## Biaxial strain in the (0001) plane as a means of setting the band gap of Ga6TeSe3S2 (P321)

Using VASP 6.6.1 with PBE+D3(BJ), we determine the biaxial strain in the (0001) plane at which the band gap of Ga6TeSe3S2 (P321) comes to 1.308 eV, allowing a tolerance of 0.020 eV. Runs are limited to -3.6, -2.4, -1.2 and 0 %, and no intermediate settings are available.

We begin at 0 %, which gives 0.999 eV. A value that is too low at the outermost setting leaves only one direction for the search. The next run therefore used −1.2 %, and the value obtained was 1.206 eV.

Since the last step moved toward the target but fell short, the next setting is −3.6 %, further along. The result is 1.428 eV. A straight line through the last two runs reaches the target at about −2.3 %. The nearest available setting is −2.4 %, which gives 1.316 eV. The deviation from the target is now within the tolerance. In all, four runs were made.